Finding the share of Si replaced by Ge that gives SiO2 (P4_12_12) a wanted lattice parameter a

The task: find the share of Si replaced by Ge at which SiO2 (P4_12_12) has a lattice parameter a of 5.0186 Å, to within 0.0040 Å. Each run is a MACE-MPA-0+D3(BJ) calculation in MACE 0.3.16. Only the settings 0, 25, 50, 75 and 100 % are available for runs.

We start at 0 % and get 4.9497 Å.

The first result, taken at an end of the range, was too low. That leaves settings on one side only, so we go on with 25 %, which yields 4.9807 Å.

A straight line through the last two runs reaches the target at about 56 %. The nearest available setting is 50 %, which gives 4.9934 Å.

Draw a straight line through the last two results: it hits the target near 100 %. The nearest setting we can use is 100 %, and it gives 5.0297 Å.

A linear estimate from the last two runs points to about 85 %, so we run at 75 %, the closest setting, and get 5.0169 Å.

This is within the tolerance, so the search stops here.

For reference, the table gives every run in the order in which it was done.

```
share replaced (%)   a (Å)
0                   4.9497
25                  4.9807
50                  4.9934
100                 5.0297
75                  5.0169
```